Task: find the biaxial strain in the (010) plane at which Na2H3CO4F (P2_1/m) has an in-plane stress of -1.2 GPa (tolerance 0.2 GPa). Method: r2SCAN, in VASP. Only the settings -2, -1, +1 and +2 % are available for calculation.

The first run is at +2 % and gives 2.2 GPa.

It is known that more stretching needs more tensile stress. With the value too high, the search moves to +1 %, which gives 1.1 GPa.

The last two runs, joined by a straight line, put the target near -1.1 %. Run at -1 %, the closest available: -1.2 GPa.

The target is -1.2 GPa, and this result is within the tolerance. Total: three runs.